This entry searches 9 crystals of space group Cmmm for a mean nearest-neighbour distance of 1.477 Å, allowing a deviation of 0.030 Å. Each candidate is calculated separately with r2SCAN+rVV10 in VASP. Known in advance for all candidates is the mean atomic mass, as listed here:

```
candidate   mean atomic mass (u)
ZrSnO4                      45.7
Sc3GaN4                     32.6
Zr2TiPb3O9                  66.4
TaW                        182.4
TiMo                        71.9
Sc3AlN4                     27.2
Sc3InN4                     38.2
MgBeC4                      13.6
ZrHf                       134.9
```

Earlier results for crystals of space group Cmmm show that those with a higher mean atomic mass mostly have a larger mean nearest-neighbour distance. This guides the choice of candidates. The search begins with TaW. Its mean nearest-neighbour distance is calculated to be 2.769 Å. As the result exceeds the target, the next candidate should have a lower mean atomic mass. Sc3AlN4, with 27.2 u, gives 2.174 Å. Since the value is too high, MgBeC4 is calculated next, its mean atomic mass (13.6 u) being lower. The result is 1.488 Å. The search thus ends with this crystal, whose value matches the target of 1.477 Å within the tolerance.